Finding the biaxial strain in the (100) plane that gives Ti2SiGe (Pmmm) the wanted Fermi velocity

The task here is to find the biaxial strain in the (100) plane at which Ti2SiGe (Pmmm) has a Fermi velocity of 3.60 ×10⁵ m/s, allowing 0.01 ×10⁵ m/s either way. The calculations use PBE in VASP 6.6.1. I can only run the calculation at the following settings: -2.4, -1.2, 0, +1.2 and +2.4 %.

My first run is at −1.2 %. The result is 3.65 ×10⁵ m/s. Since the result lies above the target and one run says nothing about the direction, I add a run at 0 %, which gives 3.60 ×10⁵ m/s. The result is close enough to the target, so I end the search after two runs.